In this example, the question is which of 12 crystals that contain caesium has a minimum direct gap of 10.2 eV, within 0.2 eV. We calculate the minimum direct gap for one candidate at a time, using mBJ in VASP 6.6.1. As a preparation step, all crystal structures were relaxed with r2SCAN. As a starting point, the known mean atomic mass of every candidate is listed in the table below.

| candidate | mean atomic mass (u) |
|---|---|
| CsLuTi2O6 (Amm2) | 50 |
| Cs6S2ICl (P-6m2) | 102 |
| CsCdP (P4/nmm) | 92 |
| Cs6IClO2 (P-6m2) | 99 |
| Cs3Bi (Fm-3m) | 152 |
| Cs2LiInCl6 (R-3m) | 60 |
| Cs2NaAlF6 (Fm-3m) | 43 |
| Cs2RbBiF6 (Fm-3m) | 67 |
| CsIO3 (R3m) | 62 |
| Cs2LiLuCl6 (R-3m) | 66 |
| CsSrCl3 (cubic perovskite) | 65 |
| CsGaO2 (Fd-3m) | 59 |

Among crystals that contain caesium, those with a higher mean atomic mass have mostly shown a smaller minimum direct gap in earlier results. That rule guides the choice here. First on the list is Cs2RbBiF6, which gives a minimum direct gap of 6.5 eV. This is too low, so a crystal with a lower mean atomic mass is taken next: Cs2NaAlF6, with 43 u. It gives 10.3 eV. This is the crystal we were looking for, so the search is finished.